# Search over pressure for a wanted minimum direct gap in YScO3 (P6_3/mmc)

Which pressure brings the minimum direct gap of YScO3 (P6_3/mmc) to 3.418 eV within 0.008 eV? PBE runs in VASP decide it. Runs are possible only at 0, 3, 6 and 9 GPa.

Start at 0 GPa, giving 3.347 eV. Too low at the first run, which used the outermost setting. The next run therefore uses 6 GPa and gives 3.436 eV. Target between 0 GPa and 6 GPa, so a run at 3 GPa: 3.394 eV. The search ends with no setting in tolerance. The results for the neighbouring settings 3 GPa and 6 GPa bracket the target of 3.418 eV. 6 GPa comes closest, at 3.436 eV. Interpolating linearly between them gives about 4.7 GPa.